**Finding a crystal with a chosen band gap among crystals of space group R3 that contain nitrogen**

There are 10 crystals of space group R3 that contain nitrogen to choose from. We look for one with a band gap of 1.873 eV, within 0.090 eV. The band gap is calculated with HSE06@PBE in GPAW 26.7.0, one candidate at a time. Before these calculations, all structures were relaxed with PBEsol.

For all candidates, the mean atomic mass is known in advance. It is listed below.

```
candidate   mean atomic mass (u)
Zr3Si3N8                      34
AlGa5N6                       38
Hf3Ge3N8                      62
Ge3Sn3N8                      49
Al5InN6                       28
Al5BN6                        19
GaIn3C6N12                    30
AlIn2N3                       50
Zr3Ge3N8                      43
Al2Ga3InN6                    38
```

For crystals of space group R3 that contain nitrogen, earlier results link two properties. A higher mean atomic mass mostly comes with a smaller band gap. We pick candidates with this in mind.

Zr3Si3N8 is calculated first. Its band gap is 3.868 eV. This is too high. So we pick a crystal with a higher mean atomic mass: AlIn2N3, with 50 u. It gives 1.663 eV. A linear estimate from the last two results points to a mean atomic mass near 48 u. The closest remaining candidate is Ge3Sn3N8 (49 u). The result is 1.840 eV. The result is close enough to the target. This crystal is the answer.